Using PBE in VASP, we search for the shear strain between [100] and [001] at which the mean nearest-neighbour distance of MnCd3 (P4/mmm) equals 2.9759 Å within 0.0020 Å. At present, runs can be done only at 0, +0.75, +1.5 and +2.25 %.

We start at 0 % and obtain 2.9981 Å. Since the first run, at an extreme setting, came out too high, settings on only one side are left. Next: +0.75 %, giving 2.9871 Å. A straight line through the last two results meets the target at about +1.51 %, so we run at the nearest available setting, +1.5 %, and get 2.9759 Å. That lies within tolerance of the target of 2.9759 Å. The search ends after three runs.